We want the maximum atomic spin moment of Co (fcc) to come to 1.81 μB, give or take 0.02 μB, and we look for the share of Co replaced by Pt that does this. Each run is a PBEsol calculation in VASP 6.6.1. Our choice is restricted to 0, 12.5, 50 and 87.5 %, because these are the only settings at which a run can be done.

The first run, at 12.5 %, gives 1.76 μB. Since the result is too low and one run gives no direction, we add a run at 0 %. It gives 1.61 μB. We went the wrong way, so the next run is at 87.5 % instead. It gives 2.07 μB. A linear estimate from the last two runs puts the target near 38 %. We run at 50 %, the closest available setting, and get 1.81 μB. That is within the tolerance, and the search ends here.